The biaxial strain in the (0001) plane required for a set maximum zone-centre phonon frequency without LO shift in ZrHfSe4 (P-3m1)

For ZrHfSe4 (P-3m1), the maximum zone-centre phonon frequency without LO shift depends on the biaxial strain in the (0001) plane. Using PBE+D3(BJ) in VASP, we search for the biaxial strain in the (0001) plane that gives 254.11 cm⁻¹, within 0.70 cm⁻¹. Consider only 0, +0.75, +1.5 and +2.25 %, since runs at any other setting are not possible here.

We begin at 0 % and obtain 258.69 cm⁻¹. At the outermost setting the value is too high. The remaining candidates all lie on one side, and the next is +1.5 %. This run gives 249.77 cm⁻¹. The line through the two most recent results meets the target at roughly +0.77 %. Rounded to an available setting, this is +0.75 %, giving 254.28 cm⁻¹. The result is within the tolerance of the target value, so no further run is needed. The search took three runs.

For reference, every run is collected in the following table, in order of execution.

| strain (%) | max. phonon at Γ, no LO shift (cm⁻¹) |
|---|---|
| 0 | 258.69 |
| 1.5 | 249.77 |
| 0.75 | 254.28 |